Here we look for a crystal among 9 crystals of space group Cc with a minimum direct gap of 0.9 eV, within 0.1 eV, calculating the minimum direct gap with LDA in VASP 6.6.1 candidate by candidate.

The mean nearest-neighbour distance of each candidate comes from earlier calculations and is collected in the following table.

```
candidate  mean nearest-neighbour distance (Å)
Li2SO3                                    1.66
Ga2Te3                                    2.58
TiSnO4                                    1.81
Ag2GeS3                                   2.29
Cu2GeS3                                   2.22
HfSnO4                                    1.91
Au2GeS3                                   2.27
Ga2BP3                                    2.09
Zn3SeS2                                   2.31
```

The choice here is guided by earlier results for crystals of space group Cc, where a larger mean nearest-neighbour distance has mostly come with a smaller minimum direct gap.

The search starts with TiSnO4, which gives 3.9 eV. To bring the value down, a crystal with a larger mean nearest-neighbour distance is needed. Zn3SeS2, with a mean nearest-neighbour distance of 2.31 Å, gives 1.8 eV. From a straight line through the last two points, the target corresponds to a mean nearest-neighbour distance of roughly 2.52 Å. Among the remaining crystals, Ga2Te3 with 2.58 Å comes closest. It gives 0.5 eV. Here the search comes to an end. Going by the rule that guided it and the results in hand, the crystal being sought would have a mean nearest-neighbour distance between 2.31 Å and 2.58 Å. None of the candidates still untried falls there. For reference, the closest result was 0.5 eV, obtained for Ga2Te3.